### Tuning the band gap of ZnSnO3 (R3c) through the strain along [1-100] under uniaxial stress

Sought is the strain along [1-100] under uniaxial stress at which ZnSnO3 (R3c) has a band gap of 3.11 eV (within 0.01 eV). Calculations with GLLB-SC in GPAW are used for this. Prior to these calculations, the structures were relaxed with HSE06. No settings other than 0, +1.2, +2.4 and +3.6 % are accessible for the runs.

First, 0 % is tried. This gives 3.25 eV. Too high a value was returned by the first run, made at an extreme setting. This left settings on a single side, of which +1.2 % was taken next. It gave 3.18 eV. Linear estimation from the last two runs points to about +2.4 %, so +2.4 % is used as the nearest setting. This yields 3.12 eV. The result lies close enough to the target, and no further runs are needed. In total, three runs were made.